Which of 10 films with (001) faces has a surface energy of 0.28 J/m², within 0.07 J/m²? The surface energy is calculated with vdW-DF-cx in SIESTA, one candidate at a time.

The following table gives the mean nearest-neighbour distance for every candidate, taken from earlier calculations.

```json
[
  {"candidate": "SnO2(001)", "crystal structure": "rutile", "film": "4.8 Å", "mean nearest-neighbour distance (Å)": 2.012},
  {"candidate": "NaCl(001)", "crystal structure": "rock salt", "film": "5.6 Å", "mean nearest-neighbour distance (Å)": 2.815},
  {"candidate": "LuBi(001)", "crystal structure": "rock salt", "film": "12.3 Å", "mean nearest-neighbour distance (Å)": 3.042},
  {"candidate": "ZnO(001)", "crystal structure": "rock salt", "film": "6.4 Å", "mean nearest-neighbour distance (Å)": 2.120},
  {"candidate": "AlAu2(001)", "crystal structure": "I4/mmm", "film": "17.5 Å", "mean nearest-neighbour distance (Å)": 2.744},
  {"candidate": "Ba2SnO4(001)", "crystal structure": "I4/mmm", "film": "6.6 Å", "mean nearest-neighbour distance (Å)": 2.304},
  {"candidate": "Pd(001)", "crystal structure": "fcc", "film": "11.7 Å", "mean nearest-neighbour distance (Å)": 2.735},
  {"candidate": "MgO(001)", "crystal structure": "rock salt", "film": "8.4 Å", "mean nearest-neighbour distance (Å)": 2.123},
  {"candidate": "CdSb(001)", "crystal structure": "Pbca", "film": "12.7 Å", "mean nearest-neighbour distance (Å)": 2.811},
  {"candidate": "Al4Ni3(001)", "crystal structure": "C2/m", "film": "13.6 Å", "mean nearest-neighbour distance (Å)": 2.403}
]
```

In films with (001) faces, as earlier calculations show, a larger mean nearest-neighbour distance mostly coincides with a lower surface energy. The search takes this tendency as its guide.

1. Calculated first, MgO(001) has a surface energy of 1.28 J/m².
2. The last result lies above the target, which points to a crystal with a larger mean nearest-neighbour distance. Pd(001), at 2.735 Å, produces 2.11 J/m².
3. Despite its mean nearest-neighbour distance, Pd(001) leaves the value further from the target than before. The guide is imperfect, and the search goes on from here. With the value above the target, NaCl(001) is chosen for its larger mean nearest-neighbour distance of 2.815 Å. Its result is 0.29 J/m².

The result identifies this crystal as the one sought, which concludes the search.